Going through crystals that contain fluorine to match a minimum direct gap

We're looking through 8 crystals that contain fluorine for a minimum direct gap of 0.97 eV, with a tolerance of 0.09 eV. The minimum direct gap of each candidate is calculated with r2SCAN in the unnamed code as we go. Before any of these calculations, the crystal structures had been relaxed with PBE+D3(BJ), which is another method. The table gives the mean atomic mass for all the candidates, known beforehand.

```
candidate,structure,mean atomic mass (u)
MgHgH3F,Amm2,41
CdHgH3F,Amm2,56
Ta2NiP3F3,Cm,63
BaSnF4,P4/nmm,55
Ta2PtP3F3,Cm,79
KYI2F2,R3m,70
TaSbF8,P2/m,45
ZnHgH3F,Amm2,48
```

Earlier results for crystals that contain fluorine show that those with a higher mean atomic mass mostly have a smaller minimum direct gap, so we use that to choose.

1. First up is TaSbF8, at 2.88 eV.
2. That is too high, so a crystal with a higher mean atomic mass comes next: KYI2F2, with a mean atomic mass of 70 u. It gives 0.94 eV.

That matches 0.97 eV, so the search ends here after two runs.